The question is which pressure brings the lattice parameter b of TiSi2 (Fddd) to 8.1899 Å, within 0.0050 Å. Calculations with PBE in CP2K 2026.2 answer it. Runs are available only at 0, 1.5, 3 and 4.5 GPa.

Starting at 0 GPa, the calculation gives 8.2551 Å. The value is too high. Since pressure usually shortens the lattice parameters, the next setting is 3 GPa, which gives 8.1907 Å. The run at 3 GPa meets the target of 8.1899 Å with 8.1907 Å, after two runs.